Target Debye temperature in crystals of three elements

This search looks for a Debye temperature of 369 K, within 30 K, among 13 crystals of three elements. Each candidate is calculated in turn, using PBEsol in Quantum ESPRESSO 7.5. Below is the mean nearest-neighbour distance for each candidate. These values come from earlier calculations.

```
candidate                 mean nearest-neighbour distance (Å)
BaCO3 (R3m)                                             1.576
Cs2ClF (R-3m)                                           3.121
Rb2ClF (P4/mmm)                                         3.099
Ta2AsP (Pc)                                             2.537
Sc2GaN3 (P-3m1)                                         2.183
Y2MgB6 (R-3m)                                           2.075
Cs4ICl3 (Im-3m)                                         3.645
Al4Bi3As (P-4m2)                                        2.655
TiVC (P4/nmm)                                           2.009
MgCdO2 (P4/mmm)                                         2.263
YAlO3 (cubic perovskite)                                1.992
K3LiF4 (Pm-3m)                                          2.564
Ba3PbF8 (Pm-3m)                                         2.605
```

For crystals of three elements, earlier results link the two properties. Those with a larger mean nearest-neighbour distance mostly have a lower Debye temperature. The next candidate is chosen on this basis. We start with Cs4ICl3. It gives 148 K. The result is below the target. Next is Cs2ClF, whose mean nearest-neighbour distance is smaller, at 3.121 Å. It gives 146 K. Against the rule of thumb, Cs2ClF moved away from the target. Other factors than mean nearest-neighbour distance matter too. We go on. Since the result falls short of the target, the next candidate is chosen with a smaller mean nearest-neighbour distance. This is Ba3PbF8, with a mean nearest-neighbour distance of 2.605 Å, and its calculation yields 263 K. By a straight line through the last two points, the target lies at a mean nearest-neighbour distance near 2.138 Å. We pick Sc2GaN3, with 2.183 Å. It gives 714 K. A straight line through the last two results puts the target at a mean nearest-neighbour distance of about 2.506 Å. Among those left, Ta2AsP comes nearest (2.537 Å). It gives 409 K. A linear estimate from the last two results gives a mean nearest-neighbour distance of about 2.583 Å. The closest remaining candidate is K3LiF4, at 2.564 Å. The result is 372 K. This crystal meets the target of 369 K. The search ends here.